Searching films with (11-20) faces that contain carbon for a given electron affinity

We want to find, among 12 films with (11-20) faces that contain carbon, a crystal with an electron affinity of 3.17 eV, allowing 0.09 eV either way. The electron affinity is calculated one candidate after another with PBE in Quantum ESPRESSO 7.5. For each candidate, the band gap has been calculated before, and we gather these values in the table below.

| candidate | crystal structure | film | band gap (eV) |
|---|---|---|---|
| CaBe2CS(11-20) | P3m1 | 5.1 Å | 1.26 |
| SiC3(11-20) | R3m | 4.3 Å | 0.51 |
| Al4TeC2S(11-20) | – | 7 Å, S at the surface | 1.09 |
| TiSiC2(11-20) | P3m1 | 6.4 Å | 0.88 |
| SrHfCO(11-20) | R3m | 5.2 Å | 0.38 |
| Li3LaSeC(11-20) | P3m1 | 4.0 Å | 0.50 |
| SnC(11-20) | wurtzite | 3.6 Å, H-capped | 3.67 |
| SiGeC(11-20) | P3m1 | 10.0 Å | 0.20 |
| GePb3C2(11-20) | P3m1 | 4.0 Å | 0.50 |
| BaCd2TeC(11-20) | P3m1 | 8.8 Å | 0.67 |
| In2CS(11-20) | R3m | 5.8 Å | 0.40 |
| Si5C(11-20) | P3m1 | 3.6 Å | 0.64 |

Earlier results for films with (11-20) faces that contain carbon show that band gap and electron affinity mostly move in opposite directions, so that a larger band gap tends to go with a smaller value of electron affinity. We use this to guide the choice among the candidates.

First we calculate SnC(11-20) and obtain an electron affinity of 1.78 eV. Since the result is too low, we choose CaBe2CS(11-20), whose band gap of 1.26 eV is smaller. The calculation gives 2.08 eV. The value lies below the target, so the next candidate should have a smaller band gap. We take SiGeC(11-20), with 0.20 eV, and obtain 4.40 eV. A straight line through the last two results puts the target at a band gap of about 0.76 eV. Of the candidates left, BaCd2TeC(11-20) comes nearest with 0.67 eV, and it gives 3.19 eV. With this result the search ends, since the crystal matches the target of 3.17 eV.